**Finding the biaxial strain in its plane that gives Sn3Se4S2 (single layer) a target band gap**

To find the biaxial strain in its plane that brings the band gap of Sn3Se4S2 (single layer) to 0.88 eV (within 0.01 eV), I ran a series of PBEsol calculations with GPAW 26.7.0. You can't pick an arbitrary value here. Runs are possible only at -0.8, 0, +0.8 and +1.6 %.

I started at +0.8 %, which gives 0.85 eV. This falls short of the target. To find out which way to move, the next run is at 0 %, and it comes out at 0.82 eV.

Drawing a straight line through the last two points puts the target near +1.60 %. The closest setting I can use is +1.6 %, and it gives 0.88 eV. That is within the tolerance, so the search stops here.